The task: find the biaxial strain in the (010) plane at which SrBiIO2 (Cmcm) has a band gap of 4.567 eV, within 0.005 eV. We use PBE0@PBE in GPAW for each run. The structures used here come from an earlier relaxation with PBEsol. Pick from -1, -0.5, 0, +0.5 and +1 %. Those are the only settings we can run.

We start at 0 %. The result is 4.528 eV. This is below the target. One point alone shows no direction, so we add a run at -1 %. It gives 4.576 eV.

Between -1 % and 0 % the value crosses the target. We run at -0.5 % in that range and get 4.552 eV. Neither -1 % nor -0.5 % gives a result within the tolerance. These two settings sit next to each other, and 4.567 eV lies between what they give. So there is no setting left to try. The nearest result comes from -1 %: 4.576 eV. Joining the two results with a straight line gives about -0.81 % for the target.